### Screening crystals that contain nitrogen for a specified elastic constant C12

The target is an elastic constant C12 of 130.42 GPa, within 4.00 GPa, among 10 crystals that contain nitrogen. Calculations with optB88-vdW in CP2K 2026.2 were done for one candidate at a time.

Values of the formation energy from earlier calculations are available for all the candidates and are listed in the table.

| candidate | structure | formation energy (eV/atom) |
|---|---|---|
| ScInN2 | P3m1 | −0.9462 |
| NbMoN2 | P-6m2 | −0.9228 |
| AgAsN2 | I-42d | 0.5505 |
| SrSiN2 | P4/nmm | −1.0736 |
| InN | rock salt | 0.1388 |
| Ge3N4 | Fd-3m | 0.0157 |
| ZrHfCN | P3m1 | −1.4675 |
| Hf2CN4 | P-3m1 | −1.4254 |
| HgSiBiN | P3m1 | 0.4580 |
| HfGeN2 | R-3m | −0.8674 |

Earlier results for crystals that contain nitrogen show that those with a higher formation energy mostly have a lower elastic constant C12, and this was used to guide the choice of candidates.

The calculation for HgSiBiN, the first candidate, gives 39.58 GPa. The value is below the target, so the next candidate has a lower formation energy. This is SrSiN2 (−1.0736 eV/atom), which gives 199.80 GPa. As this is too high, a crystal with a higher formation energy was needed, and Ge3N4, at 0.0157 eV/atom, gives 131.07 GPa. This lies close enough to the target of 130.42 GPa, so the search ended with this crystal after three runs.